### Search over strain along [100] under uniaxial stress for the target density of PdPtSi2 (Pmn2_1)

At which strain along [100] under uniaxial stress does the density of PdPtSi2 (Pmn2_1) come to 9.70 g/cm³, within 0.01 g/cm³? Calculations with PBE in VASP answer this. Calculations can be carried out for -1.2, 0, +1.2 and +2.4 % only, and at no other setting.

At −1.2 %, the first result is 9.80 g/cm³.

Status: too high. Because stretching a crystal usually lowers its density, the search moves to 0 %, which yields 9.76 g/cm³.

The step was too small. Going further, to +1.2 %, gives 9.73 g/cm³.

The last two runs, joined by a straight line, give an estimate of about +2.4 %. The next run is at +2.4 %, the nearest setting available, and gives 9.70 g/cm³.

This satisfies the tolerance, so no further runs are needed. Total: four runs.